### Selecting from crystals of space group Cm by minimum direct gap

Search over 12 crystals of space group Cm for a minimum direct gap of 0.58 eV, within 0.08 eV. One PBE calculation per candidate, run in GPAW.

Candidates with their known mean atomic mass:

| candidate | mean atomic mass (u) |
|---|---|
| ScInS3 | 51.2 |
| ScSb3Te3Se3 | 103.0 |
| ZrHf2TiO8 | 52.0 |
| Al3InO6 | 29.2 |
| LuScTa2Se8 | 101.1 |
| GeSn2Te2Se | 107.4 |
| Pb3TeSeS | 143.4 |
| Rb2K2Se3S3 | 58.2 |
| ScInO3 | 41.6 |
| ScInSe3 | 79.3 |
| Al3Ga2Sb3As2 | 73.6 |
| Tl6SbAsO6 | 108.5 |

Among crystals of space group Cm, a higher mean atomic mass has mostly gone with a smaller minimum direct gap in earlier results. The search uses this to pick candidates.

1. The first candidate is ScInS3. Its minimum direct gap comes out as 1.11 eV.
2. Too high. ScInSe3, whose mean atomic mass is 79.3 u, is higher in mean atomic mass and gives 0.57 eV.

The result is close enough to 0.58 eV, and the search ends with this crystal.